Here we have 11 crystals that contain boron, and we look for one with a band gap of 0.844 eV, within 0.200 eV. The band gap is calculated for one candidate at a time with HSE03 in VASP. Before these calculations, the crystal structures had been relaxed with a different method, PBE.

The mean atomic mass is already known for every candidate. Here it is:

```json
[
  {"candidate": "ScBN2", "structure": "P3m1", "mean atomic mass (u)": 21},
  {"candidate": "NaLiB2O4", "structure": "I-4", "mean atomic mass (u)": 14},
  {"candidate": "Al3GaB2AsP5", "structure": "Cm", "mean atomic mass (u)": 34},
  {"candidate": "B2SbP", "structure": "P3m1", "mean atomic mass (u)": 44},
  {"candidate": "Ga3B2P5", "structure": "R3m", "mean atomic mass (u)": 39},
  {"candidate": "B2AsN", "structure": "P-4m2", "mean atomic mass (u)": 28},
  {"candidate": "Al3GaB2P6", "structure": "Cm", "mean atomic mass (u)": 30},
  {"candidate": "InB2N3", "structure": "Cm", "mean atomic mass (u)": 30},
  {"candidate": "YAl4BN6", "structure": "P3m1", "mean atomic mass (u)": 24},
  {"candidate": "BSb", "structure": "zinc blende", "mean atomic mass (u)": 66},
  {"candidate": "BN", "structure": "wurtzite", "mean atomic mass (u)": 12}
]
```

We can use a trend seen in earlier results for crystals that contain boron. Those with a higher mean atomic mass mostly have a smaller band gap, which tells us where to look. Our first candidate, Ga3B2P5, gives 1.253 eV. We are above the target, which points to a higher mean atomic mass. The next candidate is B2SbP, with a mean atomic mass of 44 u, and it gives 0.807 eV. We have found our crystal, so the search is finished.